We search for the pressure that sets the mean nearest-neighbour distance of MgAuSn (half-Heusler) to 2.732 Å within 0.003 Å. Each run uses PBEsol in GPAW 26.7.0. Calculations are available only at 0, 1.5, 3, 4.5 and 6 GPa.

Our first run uses 0 GPa and returns 2.778 Å. The current result is too high. It is known that pressure usually brings the atoms closer together. This points to 1.5 GPa, which yields 2.762 Å.

We draw a straight line through the last two results. It reaches the target at about 4.3 GPa. At 4.5 GPa, the nearest option, we obtain 2.732 Å. The target, 2.732 Å, is thus met within the tolerance. In total the search took three runs.

A complete list of runs, in order of execution, follows.

```
pressure (GPa)  mean nearest-neighbour distance (Å)
0                                             2.778
1.5                                           2.762
4.5                                           2.732
```